## Searching crystals of space group C2 for a wanted density

We're looking through 16 crystals of space group C2 for a density of 3.443 g/cm³, with a tolerance of 0.100 g/cm³. The density of each candidate is calculated with MACE-MPA-0 in MACE as we go.

What we have to start with is the mean atomic mass of each one:

| candidate | mean atomic mass (u) |
|---|---|
| NaInH2O2 | 28.6 |
| Ti4Ni5SiGe2 | 54.9 |
| Y2Sc4AlGa3In2N12 | 41.3 |
| Au2SbAsO8 | 59.9 |
| TiCdSi2O7 | 29.9 |
| CoNi3B2 | 42.8 |
| Na2BiSbO4 | 55.1 |
| Si4Ge3CO16 | 24.9 |
| Al2Ga3Sb5 | 87.2 |
| ScInSi2O7 | 29.8 |
| CdSi2SnO7 | 36.3 |
| CaFe2Si4O12 | 24.0 |
| LaYGe2O7 | 44.1 |
| ZnAl2P2I2 | 62.2 |
| Li2ZnSiSe2S2 | 41.2 |
| Mg3ZnHg2O6 | 53.0 |

Going by earlier results for crystals of space group C2, those whose mean atomic mass is higher mostly have a density that is higher. That steers the next pick. We start with Al2Ga3Sb5, whose density comes out as 4.854 g/cm³. The value is too high. A crystal with a lower mean atomic mass is taken next, ZnAl2P2I2 (62.2 u), and gives 3.487 g/cm³. The crystal ZnAl2P2I2 meets the target with 3.487 g/cm³, after two runs.